Crystals with the rock-salt structure: crystal with a given Debye temperature

We seek, among 16 crystals with the rock-salt structure, one whose Debye temperature is 941.1 K within 30.0 K, calculating the Debye temperature of one candidate at a time with LDA in CP2K.

Already available for all candidates is the mean atomic mass:

| candidate | mean atomic mass (u) |
|---|---|
| LaAs | 106.9 |
| LaS | 85.5 |
| CaTe | 83.8 |
| CuO | 39.8 |
| ScBi | 127.0 |
| FeO | 35.9 |
| VB | 30.9 |
| CdTe | 120.0 |
| GeS | 52.3 |
| SiGe | 50.4 |
| SnS | 75.4 |
| InN | 64.4 |
| MgO | 20.2 |
| VN | 32.5 |
| CdO | 64.2 |
| YS | 60.5 |

In earlier results for crystals with the rock-salt structure, the Debye temperature is mostly lower where the mean atomic mass is higher. This is used to select among the candidates.

Run 1, SnS: 299.7 K.

Too low, so a crystal with a lower mean atomic mass is next: VB, with mean atomic mass 30.9 u. It gives 856.8 K.

The linear estimate for the mean atomic mass is about 24.2 u, and of the remaining candidates MgO comes nearest, with 20.2 u. It gives 959.7 K.

The result matches the target 941.1 K, so this is the crystal looked for. The search stops after three runs.